The target is a mean nearest-neighbour distance of 2.936 Å ± 0.002 Å for Sb2TeSe2 (R3m). The biaxial strain in the (0001) plane is varied, and each setting is evaluated with PBE+D3(BJ) in VASP. Of all conceivable settings, runs are possible only at -1.5, 0, +1.5 and +3 %.

An initial calculation at 0 % resulted in 2.909 Å. Because stretching a crystal usually moves its atoms apart, a result that is too low indicates on which side the next setting lies. +1.5 % was therefore run, giving 2.923 Å.

From a straight line through the last two points, the target is expected at approximately +2.9 %, so the nearest available setting, +3 %, was used next, giving 2.936 Å. The target of 2.936 Å is thereby met within the tolerance, and the search was stopped.